We search 12 crystals of space group Immm that contain oxygen for one with a formation energy of −2.02 eV/atom to within 0.04 eV/atom, running PBE+U calculations in VASP 6.6.1 one candidate at a time. From earlier calculations we already know the volume per atom of each candidate:

\begin{tabular}{lr}
\hline
candidate & volume per atom (Å³) \\
\hline
SrCa2Co2O5 & 13.38 \\
MnZn2O3 & 10.60 \\
Ba2CrCu2O5 & 14.51 \\
CaNi2O3 & 10.80 \\
PrCo7O12 & 9.36 \\
BaSrMn4O8 & 14.41 \\
BaSrCr4O8 & 14.36 \\
Ba3Fe2O5 & 17.21 \\
Ca3Fe2O5 & 13.13 \\
YMn3Fe4O12 & 10.63 \\
NaFe3Ir4O12 & 11.08 \\
MnNi2O3 & 9.97 \\
\hline
\end{tabular}

We let earlier results for crystals of space group Immm that contain oxygen guide the choice. In those, the ones with a larger volume per atom mostly have a lower formation energy.

We start with NaFe3Ir4O12, whose formation energy comes out as −1.28 eV/atom. Since the result is above the target, we pick a crystal with a larger volume per atom, namely Ba2CrCu2O5 (14.51 Å³). It gives −1.93 eV/atom. Too high. We move to Ba3Fe2O5, whose volume per atom is larger at 17.21 Å³, and get −2.37 eV/atom. After three runs, the search ends without a match. Judging by the results so far and the rule that guided the search, the crystal we want should have a volume per atom between 14.51 Å³ and 17.21 Å³, but none of the untried candidates falls in that range. The closest result came from Ba2CrCu2O5, at −1.93 eV/atom.